Tuning the volume per atom of Si3Ge (P3m1) by means of the biaxial strain in the (10-10) plane

For Si3Ge (P3m1), we look for the biaxial strain in the (10-10) plane giving a volume per atom of 21.429 Å³, accepting results within 0.070 Å³. The calculations use PBE in VASP. Runs are possible at -2, -1, 0, +1 and +2 % and at no other setting.

The search begins with a run at 0 %. The result is 21.125 Å³. Because stretching a crystal usually gives it more volume and the current value is too low, the workflow selects +2 % as the next setting. It returns 21.806 Å³.

A straight line through the last two runs reaches the target at about +0.9 %. The nearest available setting is +1 %, which gives 21.463 Å³. The result is close enough to 21.429 Å³, and the search stops here after three runs.